Target: a maximum gap near the Fermi level of 3.06 eV, within 0.10 eV, for one of 14 gallium-doped crystals. Calculations are done one at a time with PBE in the unnamed code. Listed here: distance to the site's neighbours for every candidate, taken from earlier calculations.

```
candidate,crystal structure,defect,mean distance to neighbours (Å)
SiC,P6_3mc,"Ga-doped, cell of 32 atoms",2.007
Mg3Zn2O5,Immm,"Ga-doped, cell of 50 atoms",2.077
ZrHfGe2O8,I-4,"Ga-doped, cell of 24 atoms",1.879
MgZnSe2,R3m,"Ga-doped, cell of 28 atoms",2.619
Zn3CdS4,P3m1,"Ga-doped, cell of 32 atoms",2.453
SiGe2Sn3C6,Cm,"Ga-doped, cell of 36 atoms",2.109
Mg3Zn5O8,Cm,"Ga-doped, cell of 32 atoms",1.911
MgGeP2,Pna2_1,"Ga-doped, cell of 32 atoms",2.376
In2SiGeO7,Cm,"Ga-doped, cell of 44 atoms",2.049
ZnSiN2,Pna2_1,"Ga-doped, cell of 32 atoms",1.928
MnAl2O4,spinel,"Ga-doped, cell of 28 atoms",2.018
Si3SnO8,Immm,"Ga-doped, cell of 48 atoms",1.976
Al2O3,C2/m,"Ga-doped, cell of 40 atoms",1.854
MgMnTe2,P-4m2,"Ga-doped, cell of 32 atoms",2.809
```

Earlier results for gallium-doped crystals show that those with a larger distance to the site's neighbours mostly have a smaller maximum gap near the Fermi level. This guides the choice.

Run 1 is Ga-doped SiGe2Sn3C6. Result: 1.28 eV. The result is below target. Next comes Ga-doped Al2O3, whose distance to the site's neighbours is smaller at 1.854 Å, and it gives 4.19 eV. A straight line through the last two results puts the target at a distance to the site's neighbours of about 1.953 Å. Nearest among those left is Ga-doped Si3SnO8 (1.976 Å), which gives 3.16 eV. That matches. Search done after three runs.